Among 11 crystals that contain tantalum, one with a maximum zone-centre phonon frequency without LO shift of 645 cm⁻¹, within 20 cm⁻¹, was sought. The maximum zone-centre phonon frequency without LO shift was calculated for one candidate at a time with MACE 0.3.16 at the MACE-MPA-0 level.

The candidates are listed below together with their mean nearest-neighbour distance, taken from earlier calculations.

```json
[
  {"candidate": "TiTaRu2 (Heusler)", "mean nearest-neighbour distance (Å)": 2.7013},
  {"candidate": "Y2TaBiO7 (Imma)", "mean nearest-neighbour distance (Å)": 2.1284},
  {"candidate": "TiTaRu4 (F-43m)", "mean nearest-neighbour distance (Å)": 2.6833},
  {"candidate": "NaLiTa2O6 (Pmm2)", "mean nearest-neighbour distance (Å)": 2.0099},
  {"candidate": "Ta3NbO8 (Cm)", "mean nearest-neighbour distance (Å)": 1.9785},
  {"candidate": "Ta2ZnO6 (P4_2/mnm)", "mean nearest-neighbour distance (Å)": 2.0099},
  {"candidate": "TaMoN2 (Pmm2)", "mean nearest-neighbour distance (Å)": 2.2031},
  {"candidate": "K6TaNbS16 (C2)", "mean nearest-neighbour distance (Å)": 2.3929},
  {"candidate": "Hf3Ta5N8 (Amm2)", "mean nearest-neighbour distance (Å)": 2.2178},
  {"candidate": "TaNbAl6 (Cmmm)", "mean nearest-neighbour distance (Å)": 2.6647},
  {"candidate": "Ta3W2N5 (Amm2)", "mean nearest-neighbour distance (Å)": 2.1904}
]
```

Among crystals that contain tantalum, a larger mean nearest-neighbour distance has mostly been found together with a lower maximum zone-centre phonon frequency without LO shift in earlier results. The choice of the next candidate is guided by this.

A first calculation for TaNbAl6 gave 376 cm⁻¹.

A result below the target was obtained, so K6TaNbS16 was selected, having a smaller mean nearest-neighbour distance of 2.3929 Å. The calculation gave 492 cm⁻¹.

Since the last result was too low, a candidate with a smaller mean nearest-neighbour distance was taken. For Hf3Ta5N8 (2.2178 Å), 634 cm⁻¹ was obtained.

This crystal meets the tolerance and is recorded as the result of the search, which required three runs.